Tuning the volume per atom of SiSn (P-6m2) by biaxial strain in the (0001) plane

SiSn (P-6m2): vary biaxial strain in the (0001) plane until the volume per atom is 27.7 Å³ (tolerance 0.1 Å³). Calculated with PBEsol using Quantum ESPRESSO. Runs are available only at 0, +0.75, +1.5 and +2.25 %.

Initial setting 0 %, result 26.8 Å³. Because stretching a crystal usually gives it more volume, a value that is too low calls for a step toward +0.75 %. Run at +0.75 %: 27.1 Å³. From a linear fit to the last two runs, target near +2.25 %. Closest setting +2.25 % gives 27.8 Å³. This is within the tolerance around the target of 27.7 Å³, so the search ends here after three runs.

The runs so far are listed below in chronological order.

```
strain (%)  volume per atom (Å³)
0                           26.8
0.75                        27.1
2.25                        27.8
```